Finding the strain along [111] under uniaxial stress at which GaAs (zinc blende) reaches a target volume per atom

To find the strain along [111] under uniaxial stress that brings the volume per atom of GaAs (zinc blende) to 22.979 Å³ (tolerance 0.020 Å³), we ran a series of PBEsol calculations in VASP 6.6.1. Within this study, runs can be made at -1, 0, +1 and +2 % and at no other setting.

At 0 %, the initial calculation yields 22.674 Å³. At this stage the result was too low. It is known that stretching a crystal usually gives it more volume, so +2 % was chosen next, giving 22.965 Å³. Since this result is within the tolerance, no further runs were needed. In total, the search took two runs.